# Matching a chosen bulk modulus within a set of crystals that contain aluminium

Which of these 11 crystals that contain aluminium reaches a bulk modulus of 70 GPa, to within 6 GPa? To find out, we run PBEsol calculations in VASP 6.6.1, one crystal after another. Each candidate's formation energy is known from previous calculations and is listed below.

| candidate | formation energy (eV/atom) |
|---|---|
| YAlO3 (Imma) | -3.448 |
| ScAl5N6 (C2/m) | -1.467 |
| Al5GaAs3P3 (P3m1) | -0.474 |
| Al2In2BiAs3 (Amm2) | -0.165 |
| Al2CdSnSb4 (Cm) | -0.032 |
| Nb3Al (Fm-3m) | -0.073 |
| Al4BSb5 (Imm2) | 0.065 |
| GaAlAs2 (Pmn2_1) | -0.370 |
| AlPb3 (Cu3Au type) | 0.162 |
| SrAl2C2 (P-3m1) | -0.133 |
| MgAl3 (Cmmm) | 0.010 |

Previous results for crystals that contain aluminium show bulk modulus mostly decreasing as formation energy increases, so the candidates are chosen with that in mind. We start with Al2In2BiAs3, which gives 55 GPa. That is too low, so we move to a crystal with a lower formation energy: GaAlAs2, at -0.370 eV/atom. It gives 71 GPa. That matches 70 GPa within the tolerance, so this crystal is the one, found after two runs.